Task: find the share of Hg replaced by Mg that brings the maximum zone-centre vibration frequency of HgTe (zinc blende) to 253.2 cm⁻¹. The result may deviate by 5.0 cm⁻¹. We compute with PET-OMat-S in UPET. The search is limited to the settings 0, 25, 50, 75 and 100 %.

The search begins at 50 %. This gives 241.5 cm⁻¹. Too low. A single run cannot show the direction. The next run is at 25 %. It yields 228.8 cm⁻¹.

A linear estimate puts the target at about 73 %. The closest setting we can use is 75 %. This yields 254.3 cm⁻¹. The target of 253.2 cm⁻¹ is met within the tolerance. The search stops here.